Here the goal is a band gap of 6.6 eV, to within 0.2 eV, and the candidates are 12 crystals that contain oxygen. Using HSE06 in the unnamed code, we calculate them one at a time.

What we already know is the mean atomic mass of each crystal:

| candidate | structure | mean atomic mass (u) |
|---|---|---|
| TeO2 | Pbca | 53.2 |
| SiO2 | P3_121 | 20.0 |
| BaO | CsCl type | 76.7 |
| Na2O | antifluorite | 20.7 |
| Si2N2O | Cmc2_1 | 20.0 |
| SrO | rock salt | 51.8 |
| MgO | rock salt | 20.2 |
| Gd2O3 | P-3m1 | 72.5 |
| PbTiO3 | cubic perovskite | 60.6 |
| CuO | Cc | 39.8 |
| SiO2 | P6_422 | 20.0 |
| KTaO3 | cubic perovskite | 53.6 |

The choice is guided by a pattern seen earlier in crystals that contain oxygen. Those whose mean atomic mass is higher mostly have a smaller band gap.

The search begins with SiO2 (P3_121), giving 7.8 eV. That is too high, so the next pick has a higher mean atomic mass: CuO, at 39.8 u. It gives 0.0 eV. On a straight line through the last two results, the target falls at a mean atomic mass of about 23.0 u. So we try Na2O, the closest one left at 20.7 u, and get 3.4 eV. That is too low, so the next pick has a lower mean atomic mass: MgO, at 20.2 u. It gives 6.6 eV. That settles it: this crystal is the one we were after.